For BiVO4 (I4_1/amd), the question is which biaxial strain in the (100) plane yields an energy of the first bright exciton of 3.41 eV, within 0.01 eV. The answer is sought through HSE06+BSE calculations performed with VASP. All calculations start from geometries previously relaxed with HSE06. The admissible settings are limited to -1.6, -0.8, 0, +0.8 and +1.6 %.

The search begins at 0 %, which gives 3.38 eV. Since the value is too low and the direction is not yet known, +1.6 % is tried next. The result is 3.44 eV.

A linear estimate from the last two results places the target near +0.80 %. At +0.8 %, the closest setting available, the value is 3.40 eV. The value is sufficiently close to the target of 3.41 eV, and the search is complete after three runs.